The study seeks the biaxial strain in the (001) plane at which Pd3As (I-4) has an in-plane stress of 2.824 GPa, within 0.300 GPa. We run PBEsol in VASP 6.6.1 to find it. Runs are available at -2, -1, +1 and +2 % and at no other setting.

At -1 %, the first calculation yields -1.505 GPa. It is known that more stretching needs more tensile stress. As the present result is too low, the search continues with +1 % and finds 1.384 GPa. Drawing a straight line through the last two results places the target near +2.0 %. We take +2 %, the nearest setting we can use, and obtain 2.646 GPa. With this the search reaches 2.824 GPa within the tolerance and stops.